Search for the biaxial strain in the (001) plane that brings the density of TiGe2O6 (C2) to 3.397 g/cm³, within 0.006 g/cm³. The values are calculated with PBEsol in Quantum ESPRESSO 7.5. The calculations can be done at 0, +0.75, +1.5 and +2.25 % and at no other setting.

First run: +1.5 %, giving 3.434 g/cm³.

Because stretching a crystal usually lowers its density and the current value is too high, the next setting to try is +2.25 %. This yields 3.393 g/cm³. This lies within the tolerance. The search ends.